We searched among 12 crystals of space group P2_1/m that contain tin for one with a formation energy of -0.4208 eV/atom, within 0.0800 eV/atom, calculating the formation energy of one candidate at a time with PBEsol in VASP.

The mean nearest-neighbour distance of each candidate was already known from earlier calculations and is listed below.

```
candidate   mean nearest-neighbour distance (Å)
Li2SiSnCO7                                 1.61
MgSn2O3                                    2.09
Ag2SiSnCO7                                 1.67
Si4Ge3Sn                                   2.40
NiCu2Sn                                    2.56
Na2SnAsCO7                                 1.71
Ni6MoSn                                    2.48
In2CuSn                                    2.76
NiPdSn2                                    2.57
Na2SnSbCO7                                 1.80
K2SiSnCO7                                  1.70
Sn3P2N2                                    2.20
```

Earlier data on crystals of space group P2_1/m that contain tin showed a larger mean nearest-neighbour distance mostly paired with a higher formation energy. The next candidate was chosen with this in mind.

The search started with MgSn2O3. Its formation energy was -1.6900 eV/atom. The last value fell short of the target, so NiPdSn2, with its larger mean nearest-neighbour distance of 2.57 Å, was calculated next, giving -0.4069 eV/atom. This crystal fell within the tolerance, so the search was complete after two runs.